Target: a density of 5.382 g/cm³, within 0.500 g/cm³. Candidates: 12 crystals of two elements. Method: PBEsol in GPAW 26.7.0, one candidate per run. Below, each candidate appears with its known mean atomic mass.

<table>
<tr><th>candidate</th><th>structure</th><th>mean atomic mass (u)</th></tr>
<tr><td>W3Mo</td><td>P2/m</td><td>162</td></tr>
<tr><td>Ge2Sn</td><td>I4_1/amd</td><td>88</td></tr>
<tr><td>Cu3Au5</td><td>I4/mmm</td><td>147</td></tr>
<tr><td>ScCl3</td><td>ReO3 type</td><td>38</td></tr>
<tr><td>LuB6</td><td>Pm-3m</td><td>34</td></tr>
<tr><td>MnCo</td><td>WC type</td><td>57</td></tr>
<tr><td>Si5Sn3</td><td>P3m1</td><td>62</td></tr>
<tr><td>TiTa6</td><td>R-3</td><td>162</td></tr>
<tr><td>CrB</td><td>Pnma</td><td>31</td></tr>
<tr><td>ReGe2</td><td>C2/m</td><td>110</td></tr>
<tr><td>VNi2</td><td>Immm</td><td>56</td></tr>
<tr><td>NiCu</td><td>P-3m1</td><td>61</td></tr>
</table>

For crystals of two elements, mean atomic mass and density mostly rise together in earlier results. A higher mean atomic mass therefore suggests a higher density.

The search begins with ScCl3, which gives 2.110 g/cm³. Since the value is too low, we try Si5Sn3. Its mean atomic mass of 62 u is higher. The result is 4.117 g/cm³. Linear estimate: a mean atomic mass of about 77 u. Nearest remaining candidate: Ge2Sn, at 88 u. Result: 5.480 g/cm³. It meets the target within the tolerance. The search ends after three runs.